The question is which of 13 crystals of space group Cm has a shear modulus within 5 GPa of 58 GPa. MACE-MPA-0 calculations in MACE 0.3.16 are done for one candidate at a time.

Values of the volume per atom from earlier calculations are available for the candidates and are summarised below.

| candidate | volume per atom (Å³) |
|---|---|
| NbWSi3Ge | 14.41 |
| ZnHgSe2 | 27.13 |
| Na2Mg2SbP | 29.23 |
| NbSiC2 | 12.15 |
| Y3TiO6 | 14.26 |
| MgZn4CdO6 | 13.05 |
| Al3Cu4AgPt2 | 15.09 |
| Al2Ga5InAs8 | 24.28 |
| GaIn4Sb2As3 | 30.99 |
| VW2Si4Ge2 | 13.86 |
| Mg3Zn3Al3GaO12 | 11.03 |
| Ca2Mg4Bi3As | 28.87 |
| La4Te3SO4 | 22.51 |

For crystals of space group Cm, earlier results indicate that the shear modulus is mostly lower when the volume per atom is larger. This rule guided the next choice.

1. Starting with VW2Si4Ge2, the calculated shear modulus is 154 GPa.
2. Because the result is too high, Na2Mg2SbP is calculated next, as its volume per atom of 29.23 Å³ is larger. It gives 12 GPa.
3. From the last two results, a linear estimate gives roughly 24.25 Å³ for the volume per atom. The candidate left that comes nearest is Al2Ga5InAs8 (24.28 Å³). It gives 31 GPa.
4. A straight line through the last two results puts the target at a volume per atom of about 17.25 Å³. Of the crystals left, Al3Cu4AgPt2 comes nearest, at 15.09 Å³, and gives 40 GPa.
5. Because the result is too low, Y3TiO6 is calculated next, as its volume per atom of 14.26 Å³ is smaller. It gives 56 GPa.

The search ends here, as this crystal fits the target. In total, five runs were made.